The question was which biaxial strain in the (0001) plane brings the mean nearest-neighbour distance of IrSn (NiAs type) to 2.742 Å, give or take 0.002 Å. I answered it with PBE runs in VASP. We can only run it at -1.6, -0.8, 0, +0.8 and +1.6 %.

First I tried −1.6 %. The result was 2.699 Å. The value so far is too low. We know that stretching a crystal usually moves its atoms apart. So I tried 0 % next. It gives 2.721 Å.

From the last two runs, a linear estimate gives roughly +1.53 %. So I ran +1.6 %, the nearest setting. That gave 2.743 Å. This lies within the tolerance of the target. The search took three runs.